This section searches 10 crystals that contain tantalum for one with a Debye temperature of 445 K to within 10 K, calculating the Debye temperature of each candidate in turn with PET-OMat-S in UPET.

Values of the volume per atom from earlier calculations are given for each candidate in the table below.

```
candidate    structure  volume per atom (Å³)
Zr2TaSiC2         P3m1                  14.4
Zr2TaNbC2N2         Pm                  11.8
TaVN2             Pmm2                   9.8
TaSiC2              Pm                  12.4
ZrTaNb4N6         C2/m                  11.2
Ta4CN           P2_1/m                  13.7
Ta3Nb2C5          C2/m                  11.3
Ta2SiC            R-3m                  14.1
Ta2MoC3          P-3m1                  11.0
Ta3As5            Pmmm                  17.2
```

In earlier results for crystals that contain tantalum, volume per atom and Debye temperature mostly move in opposite directions, with a larger volume per atom corresponding to a lower Debye temperature. Candidates are chosen accordingly.

1. The search begins with Ta3Nb2C5, for which the calculated Debye temperature is 572 K.
2. Too high. Moving to a larger volume per atom, Ta4CN (13.7 Å³) is calculated next and gives 367 K.
3. A straight line through the last two results puts the target at a volume per atom of about 12.8 Å³. Of the remaining candidates, TaSiC2 comes nearest (12.4 Å³). It gives 439 K.

With a deviation from 445 K inside the tolerance, this crystal is the one sought.